## Selecting from crystals of three elements by density

Our target is a density of 5.94 g/cm³, with a tolerance of 0.30 g/cm³, somewhere among 14 crystals of three elements. We calculate the candidates one by one with PET-OMAD-S in UPET.

To guide the choice, here is the mean atomic mass of every candidate, known before the search.

\begin{tabular}{lr}
\hline
candidate & mean atomic mass (u) \\
\hline
Ta3P2C (R32) & 103 \\
NbVC2 (R-3m) & 42 \\
CuAg2Sn (Pmm2) & 99 \\
LiSi2N3 (Cmc2\_1) & 18 \\
In5Sb4P (R3m) & 109 \\
PdB3P3 (Amm2) & 33 \\
Sc7BN8 (Cmmm) & 27 \\
Hf4TaC5 (R-3m) & 95 \\
Pd6SiGe2 (P-6) & 90 \\
Ag2AuCl3 (P-3m1) & 87 \\
Si2Ge3Sn (Imm2) & 65 \\
Sc5AlN6 (C2/m) & 28 \\
Na2HgCl3 (P-3m1) & 59 \\
Nb3MoN4 (Pm-3m) & 54 \\
\hline
\end{tabular}

The search is guided by a trend seen in earlier results for crystals of three elements. Those with a higher mean atomic mass mostly also have a higher density.

The first candidate is PdB3P3, and its density comes out as 3.48 g/cm³.

Too low, so we choose a higher mean atomic mass. The next candidate is Na2HgCl3 (59 u), which gives 4.13 g/cm³.

The result is below the target. We move to a crystal with a higher mean atomic mass, Ag2AuCl3 at 87 u, and obtain 7.11 g/cm³.

That is too high, so the next candidate has a lower mean atomic mass: Si2Ge3Sn, with 65 u. It gives 4.65 g/cm³.

The search ends here without a match. Judging from the results so far and the rule that guided the search, the crystal we want should have a mean atomic mass between 65 u and 87 u, but none of the untried candidates falls in that range. The closest result was that of Ag2AuCl3, at 7.11 g/cm³.